# Screening crystals that contain lutetium for a target effective hole mass

Among 11 crystals that contain lutetium, one with an effective hole mass of 1.71 mₑ within 0.06 mₑ is sought. PBEsol calculations in CP2K, one candidate at a time. Before these calculations, all structures were relaxed with r2SCAN. The band gap of the candidates, from earlier calculations:

| candidate | band gap (eV) |
|---|---|
| Lu3NbO7 (Cmcm) | 2.7 |
| LuYTa2O8 (P2) | 4.0 |
| LuYAl2O6 (P-3m1) | 3.5 |
| LuYIn2O6 (Imm2) | 1.9 |
| LuAlO3 (R-3c) | 3.2 |
| Lu2TaNbO8 (P2) | 3.5 |
| LuYO3 (R-3c) | 2.9 |
| LuScAl2S6 (P2_1/c) | 0.8 |
| LuTa2AlO8 (P2) | 3.6 |
| CsLuBr2Cl2 (R3m) | 4.2 |
| LuScB2S6 (R-3) | 1.5 |

In earlier results for crystals that contain lutetium, band gaps and effective hole masses mostly rise together: a larger band gap usually means a larger effective hole mass. This guides the choice.

The first candidate, LuYO3, gives 0.86 mₑ.

Since the result falls short, the next pick has a larger band gap: CsLuBr2Cl2 at 4.2 eV, yielding 2.11 mₑ.

A straight line through the last two results gives a band gap of about 3.8 eV. The nearest candidate left, LuTa2AlO8 with 3.6 eV, gives 1.69 mₑ.

This crystal is the one looked for, and the search ends here.